Task: find which of 12 crystals that contain chlorine had a bulk modulus of 27.8 GPa, within 1.0 GPa. The bulk modulus was calculated with PBE in VASP, one candidate at a time. Known from previous calculations, the formation energy of the candidates was as follows.

```json
[
  {"candidate": "SrCl2", "structure": "fluorite", "formation energy (eV/atom)": -2.52},
  {"candidate": "Ca6BiPCl6", "structure": "P4/mmm", "formation energy (eV/atom)": -1.91},
  {"candidate": "RbKCl2", "structure": "P4/mmm", "formation energy (eV/atom)": -1.97},
  {"candidate": "CaMgAsCl", "structure": "Pmm2", "formation energy (eV/atom)": -1.25},
  {"candidate": "KCdCl3", "structure": "cubic perovskite", "formation energy (eV/atom)": -1.43},
  {"candidate": "Rb2HfCl6", "structure": "Fm-3m", "formation energy (eV/atom)": -2.03},
  {"candidate": "AlCl3", "structure": "R-3c", "formation energy (eV/atom)": -1.38},
  {"candidate": "LiPdClO6", "structure": "P312", "formation energy (eV/atom)": -0.12},
  {"candidate": "Li4I3Cl", "structure": "Pm-3m", "formation energy (eV/atom)": -1.38},
  {"candidate": "Rb3BrCl2", "structure": "P-3m1", "formation energy (eV/atom)": -1.86},
  {"candidate": "Cs2GaAgCl6", "structure": "P-3m1", "formation energy (eV/atom)": -1.39},
  {"candidate": "CsRbMg2Cl6", "structure": "P-6m2", "formation energy (eV/atom)": -1.98}
]
```

Previous results for crystals that contain chlorine had shown that the bulk modulus was mostly higher where the formation energy was higher. This was used to pick candidates.

1. The search began with AlCl3. Result: 36.4 GPa.
2. Since the value was too high, the next candidate needed a lower formation energy. Rb3BrCl2, at -1.86 eV/atom, was run and gave 15.4 GPa.
3. A linear estimate gave a formation energy of about -1.58 eV/atom for the target. Among the remaining crystals, KCdCl3 (-1.43 eV/atom) came nearest. It gave 30.8 GPa.

Stopped the search after three runs. The results and the search rule placed the formation energy of the wanted crystal between -1.86 eV/atom and -1.43 eV/atom. No remaining candidate had a formation energy in that range. The closest was KCdCl3, with 30.8 GPa.